## A search over the pressure for a chosen density of SiGeO4 (Imm2)

We determine, through calculations with PET-MAD-S 1.6 in UPET, the pressure at which the density of SiGeO4 (Imm2) equals 2.4 g/cm³ within 0.1 g/cm³. Runs were possible at 0, 2.5, 5 and 7.5 GPa and at no other settings, which limits the question to these points.

Starting at 7.5 GPa, the calculation returns 2.9 g/cm³. The value so far was too high. Because pressure raises the density, the next run used 2.5 GPa, which gave 2.6 g/cm³. A linear estimate from the last two runs points to about -0.8 GPa, so we run at 0 GPa, the closest available setting, and obtain 2.4 g/cm³. This meets the target of 2.4 g/cm³ within the tolerance, and the search stops.